Problem: at which thickness of a film with (11-20) faces does the surface energy of TaWN2 (P3m1) reach 0.991 J/m², within 0.010 J/m²? We answer this with MACE-MPA-0 calculations in MACE. Calculations are available only at the following settings: 4.6, 6.1, 7.7 and 9.2 Å.

Starting at 4.6 Å, the calculation yields 1.269 J/m². Here the first result is too high, and it came from an extreme setting. That leaves settings on one side only. Taking 6.1 Å next, we obtain 1.071 J/m². The last step helped but did not go far enough. At 7.7 Å the result is 1.035 J/m². That step went the right way but not far enough, so the next run is at 9.2 Å, further on. It gives 0.993 J/m². This is within the tolerance, so the search ends.

The table below lists every run described above, in the order in which it was made.

```
thickness (Å),surface energy (J/m²)
4.6,1.269
6.1,1.071
7.7,1.035
9.2,0.993
```